The goal is an in-plane stress of -0.76 GPa for BaTiTe3 (P6_3/mmc), with a tolerance of 0.20 GPa. We vary the biaxial strain in the (0001) plane and calculate each case with PET-MAD-S 1.6 in UPET. The choice is restricted. Runs are possible at -2, -1, +1 and +2 %, and not at values in between.

We start at +2 %. The result is 1.36 GPa. Here the result is too high. Since more stretching needs more tensile stress, we can tell where to look rather than guess. The next run uses +1 %, and it yields 0.72 GPa.

Drawing a straight line through the last two results, we expect the target near -1.3 %. We run at -1 %, the closest setting available, and obtain -0.81 GPa. That value is near enough to the target, so we stop after three runs.